Matching a wanted formation energy within crystals that contain aluminium

Among 10 crystals that contain aluminium, one with a formation energy of −0.56 eV/atom (tolerance 0.05 eV/atom) is sought. Each candidate is calculated separately, PBEsol in Quantum ESPRESSO 7.5. Already available for all candidates is the mean atomic mass:

```
candidate,structure,mean atomic mass (u)
YSc3Al2N6,Cm,30
AlCo2Si2,P-3m1,40
Al6AsN5,P3m1,26
Al8AsP7,R3,32
Al2Cu2Rh,R3m,57
Al2Ga4As3P3,P3m1,54
Sc5AlN6,P-6m2,28
Al2In3N5,Cm,47
Al8Ga2SbAs5P4,C2,49
AlGa4InAs5P,Cm,69
```

In earlier results for crystals that contain aluminium, mean atomic mass and formation energy mostly rise together: a higher mean atomic mass goes with a higher formation energy. The next candidate is chosen on that basis.

Starting with AlGa4InAs5P: −0.32 eV/atom. Too high, so a crystal with a lower mean atomic mass is next: Al2Cu2Rh (mean atomic mass 57 u). It gives −0.20 eV/atom. The result for Al2Cu2Rh moved away from the target, against the rule of thumb. Mean atomic mass is not all that counts. The search continues. To bring the value down, Al2In3N5 is chosen for its lower mean atomic mass (47 u). Result: −0.57 eV/atom. That is within the tolerance around the target of −0.56 eV/atom, so this crystal is the answer. The search took three runs.